Among 9 crystals that contain tin, the aim was to find one whose formation energy is -1.835 eV/atom, give or take 0.090 eV/atom. Each candidate was calculated in turn with MACE-MPA-0, using MACE. For each candidate, the mean nearest-neighbour distance is known from earlier work, and I've listed it below.

```
candidate              mean nearest-neighbour distance (Å)
Cu3Au5Sn8 (C2/m)                                     2.731
InNi6Sn (P4/mmm)                                     2.630
Ba2SnO4 (I4/mmm)                                     2.263
HfGe2SnO6 (P4/mmm)                                   2.180
Ba3SrZr2Sn2O12 (I4mm)                                2.257
Ni6Sn2B (P-62m)                                      2.281
Sn3PbS4 (R-3m)                                       2.936
CaGe2Sn2 (P-3m1)                                     2.883
ZrSiSn2O8 (Cmm2)                                     1.925
```

Earlier results for crystals that contain tin show that those with a larger mean nearest-neighbour distance mostly have a higher formation energy, and I used that to guide the choice. The search began with InNi6Sn, giving -0.119 eV/atom. That is too high, so the next candidate had a smaller mean nearest-neighbour distance: ZrSiSn2O8, at 1.925 Å. It gave -2.380 eV/atom. Fitting a straight line to the last two results gives a mean nearest-neighbour distance of 2.095 Å or so for the target. Among the rest, HfGe2SnO6 is closest at 2.180 Å, and its value came to -1.727 eV/atom. No luck, I'm sorry to say. The search is done, and whilst the results and the guiding rule suggest a mean nearest-neighbour distance somewhere from 1.925 Å to 2.180 Å, there isn't an untried candidate within those bounds. Of everything tested, HfGe2SnO6 came nearest, at -1.727 eV/atom.